# Finding the strain along [001] under uniaxial stress that gives Zn6WTeN8 (Pm) a chosen uniaxial stress

At which strain along [001] under uniaxial stress does the uniaxial stress of Zn6WTeN8 (Pm) reach −4.220 GPa, within 0.400 GPa? Calculations with PBE in CP2K 2026.2 answer this. A run can be set up at -2.4, -1.2, +1.2 and +2.4 %, but not at any other setting.

Starting at −1.2 %, the calculation gives −2.064 GPa.

So far the result is too high. It is known that more stretching needs more tensile stress. This points to −2.4 % as the next setting, which gives −4.126 GPa.

This is within the tolerance, and the search ends after two runs.